The volume per atom of SiGe3 (P-4m2) as a function of share of Ge replaced by Sn

To pin down the share of Ge replaced by Sn at which SiGe3 (P-4m2) had a volume per atom of 30.53 Å³, within 0.40 Å³, a series of PBEsol runs was made in the unnamed code. Only a fixed set of settings was available for the simulations: 0, 33.3, 66.7, 83.3 and 100 %.

A first calculation at 33.3 % yielded 24.72 Å³.

That was too low, and a single run could not show which way to go, so a second run followed at 66.7 %. It gave 27.75 Å³.

The last two runs, joined by a straight line, pointed to roughly 97 %. At 100 %, the closest setting on offer, the result was 30.73 Å³.

This matched 30.53 Å³ closely enough, and the search was complete.